Target: a gap between filled and empty levels of 0.338 eV, within 0.060 eV. Candidates: 8 germanium-doped crystals that contain sulfur. Each is calculated in turn with r2SCAN+D3(BJ)-ATM in the unnamed plane-wave code. Distance to the site's neighbours for each candidate, from earlier calculations:

| candidate | crystal structure | defect | mean distance to neighbours (Å) |
|---|---|---|---|
| GaS | P6_3/mmc | Ge-doped, cell of 32 atoms | 2.3225 |
| SrCu2SiS4 | I-42m | Ge-doped, cell of 32 atoms | 2.2058 |
| InS | Pnnm | Ge-doped, cell of 32 atoms | 2.5251 |
| BiAs2S4 | P1 | Ge-doped, cell of 28 atoms | 2.4676 |
| SiS2 | P2_1/c | Ge-doped, cell of 36 atoms | 2.2217 |
| ZnS | R3m | Ge-doped, cell of 40 atoms | 2.4261 |
| ZnCu2SiS4 | Pmn2_1 | Ge-doped, cell of 32 atoms | 2.2356 |
| Al4Se3S | P3m1 | Ge-doped, cell of 32 atoms | 2.4997 |

For germanium-doped crystals that contain sulfur, earlier results indicate that the gap between filled and empty levels is mostly smaller where the distance to the site's neighbours is larger. The search uses this to decide which candidate to try.

1. Ge-doped SrCu2SiS4 is calculated first. It gives 1.354 eV.
2. The result is above the target. Ge-doped GaS has a larger distance to the site's neighbours (2.3225 Å) and is tried next. It gives 0.315 eV.

That matches 0.338 eV. Search done after two runs.